So, for TaRuWMo (F-43m), we're looking for the biaxial strain in the (001) plane where the mean nearest-neighbour distance comes out at 2.7359 Å, within 0.0020 Å. Each run is an AM05 calculation in VASP. Our options for the calculation are 0, +1, +2 and +3 %. Any answer has to be one of these.

At 0 %, the first calculation comes out at 2.7123 Å. Here is the reasoning. The value is too low, and stretching a crystal usually moves its atoms apart. Following that, we pick +1 % and get 2.7232 Å.

A linear estimate from the last two runs points to about +2.2 %. Taking the nearest available setting, +2 %, we get 2.7347 Å. So we are within the tolerance of the target and can stop here.